Finding the right substitution energy among chlorine-doped crystals

Calculations with r2SCAN in VASP 6.6.1, made one candidate at a time, are used to find which of 11 chlorine-doped crystals reaches a substitution energy of 0.9 eV, within 0.1 eV.

Earlier calculations already give the distance to the site's neighbours of each candidate, as the table below shows.

| candidate | crystal structure | defect | mean distance to neighbours (Å) |
|---|---|---|---|
| ReO3 | ReO3 type | Cl-doped, cell of 32 atoms | 2.32 |
| CsOs2O6 | Fd-3m | Cl-doped, cell of 36 atoms | 2.45 |
| Zr2As3Se | P4mm | Cl-doped, cell of 24 atoms | 2.90 |
| Mg3TeSeS | Imm2 | Cl-doped, cell of 30 atoms | 2.69 |
| NbN | NiAs type | Cl-doped, cell of 36 atoms | 2.43 |
| In2TeSe | R-3m | Cl-doped, cell of 28 atoms | 3.11 |
| Li3AsO4 | Pmn2_1 | Cl-doped, cell of 32 atoms | 2.32 |
| HfS2 | – | Cl-doped, sheet, cell of 36 atoms | 2.69 |
| Cd3SeS2 | P3m1 | Cl-doped, cell of 24 atoms | 2.79 |
| Pt3Se4S2 | – | Cl-doped, sheet, cell of 27 atoms | 2.65 |
| Cd4Hg2Se5S | P3m1 | Cl-doped, cell of 36 atoms | 2.91 |

Looking at earlier results for chlorine-doped crystals, a larger distance to the site's neighbours generally comes with a lower substitution energy. This trend, limited to chlorine-doped crystals, shapes the search.

We start with Cl-doped Zr2As3Se, which gives 0.4 eV. To bring the value up, the next choice has a smaller distance to the site's neighbours: Cl-doped Cd3SeS2, at 2.79 Å, giving 0.6 eV. A linear estimate from the two latest results places the target at about 2.62 Å in distance to the site's neighbours. Cl-doped Pt3Se4S2, at 2.65 Å, is the closest remaining candidate, giving 0.5 eV. Cl-doped Pt3Se4S2 goes the wrong way, which shows that the distance to the site's neighbours alone does not decide the outcome. The search continues. Since the value is below the target, a crystal with a smaller distance to the site's neighbours comes next. Cl-doped CsOs2O6, whose distance to the site's neighbours is 2.45 Å, yields 0.9 eV. This crystal is the one the search set out to find.